Using UPET and PET-MAD-S 1.6, the estimated Vickers hardness is calculated for candidates from a set of 9 crystals that contain gallium, one at a time, until a value within 0.10 GPa of 3.33 GPa is found. The formation energy of each candidate, known from earlier calculations, is listed below.

| candidate | formation energy (eV/atom) |
|---|---|
| Ga7As3P4 (R3) | -0.48 |
| GaIn6Sb7 (R3m) | -0.23 |
| Ga3In2BSb6 (P3m1) | -0.02 |
| Ga3SbAsP (Cm) | -0.37 |
| Ga6Sb3As2P (Pm) | -0.31 |
| Al2Ga2P3N (Cm) | -0.63 |
| Ga7AsP6 (R3m) | -0.51 |
| GaIn3As4 (P-43m) | -0.38 |
| AlGa2Sb2As (C222_1) | -0.32 |

For crystals that contain gallium, earlier results indicate that formation energy and estimated Vickers hardness mostly move in opposite directions: a higher formation energy goes with a lower estimated Vickers hardness. This relation is used to select candidates.

1. Starting with AlGa2Sb2As, the calculation yields an estimated Vickers hardness of 4.95 GPa.
2. Above target. Selecting a higher formation energy: GaIn6Sb7, formation energy -0.23 eV/atom, result 3.28 GPa.

This crystal meets the criterion, which concludes the search.